Using PBE+D3 in SIESTA, we searched for the strain along [11-20] under uniaxial stress at which the maximum zone-centre phonon frequency without LO shift of ZnO (wurtzite) equalled 528.0 cm⁻¹ within 0.1 cm⁻¹. The available settings were -1.5, -0.75, 0, +0.75 and +1.5 %, and no calculations were made between or beyond them.

A first run was made at −1.5 %. It gave 529.4 cm⁻¹.

With the first run at the end of the available range and its result too high, every remaining candidate lay on one side. We took 0 % next and obtained 527.7 cm⁻¹.

The runs at −1.5 % and 0 % fell on either side of the target. A run at −0.75 %, between them, gave 528.0 cm⁻¹.

The value was within the tolerance of the target, which ended the search.